The task was to identify, among 11 crystals that contain sulfur, a crystal with a longitudinal speed of sound of 5.62 km/s ± 0.09 km/s. I calculated candidates one by one using PBE in VASP.

I list the candidates with their mean atomic mass, which was available before the search.

| candidate | structure | mean atomic mass (u) |
|---|---|---|
| WS3 | P6/mmm | 70 |
| Li8SeS3 | Pm-3m | 19 |
| ZnCd3Te2SeS | Pmm2 | 96 |
| CdHgSeS | P3m1 | 106 |
| Zn3CdS4 | P-43m | 55 |
| K2BaS2 | P-3m1 | 56 |
| NaLi4Ag3S4 | P-43m | 42 |
| Be3HgS4 | P3m1 | 44 |
| Cd2Hg2SeS3 | Pmm2 | 100 |
| Si2Se3S | C2 | 54 |
| Mg6Te3Se2S | P-62m | 60 |

To choose among the candidates, I rely on earlier results for crystals that contain sulfur, which show that those with a higher mean atomic mass mostly have a lower longitudinal speed of sound.

My first calculation was for K2BaS2. It gave 3.90 km/s. Since the value falls short of the target, I took Li8SeS3, whose mean atomic mass is lower at 19 u. The result was 6.36 km/s. Since the value exceeds the target, I took Be3HgS4, whose mean atomic mass is higher at 44 u. The result was 5.57 km/s. With this result inside the tolerance, I have found the crystal, after three runs.